For WMoSe2S2 (P-6m2), the minimum direct gap depends on pressure. Which value gives 0.750 eV, within 0.020 eV? r2SCAN calculations in GPAW decide. All structures come from an earlier relaxation with PBE+D3(BJ). Only a limited set of settings is available. It consists of 0, 2, 4, 6 and 8 GPa.

First try: 6 GPa. This gives 0.985 eV. That is too high. One run does not show which way to go. So a second run follows at 4 GPa. It gives 0.911 eV. By a straight line through the last two points, the target lies at about −0.4 GPa. The run at 0 GPa, the nearest setting, gives 0.740 eV. It meets the tolerance. In total the search took three runs.